## Determination of the thickness of a film with (001) faces at which CaMoO4 (I4_1/a) attains a prescribed mean nearest-neighbour distance

It is asked at which thickness of a film with (001) faces the mean nearest-neighbour distance of CaMoO4 (I4_1/a) reaches 1.863 Å, within 0.001 Å. The question is answered by calculations with LDA in the unnamed code. The settings open to calculation are restricted to 5.5, 8.3, 11.1 and 13.8 Å.

A value of 1.846 Å results from the first run, at 5.5 Å.

A value that is too low was obtained in the first run, which used the end point of the range of settings. The remaining settings all lie on one side of it, and 8.3 Å is taken next. It gives 1.858 Å.

The change was in the right sense but insufficient. A run further on, at 13.8 Å, follows and yields 1.863 Å.

The deviation from the target of 1.863 Å is within the tolerance, so the search stops here, after three runs in all.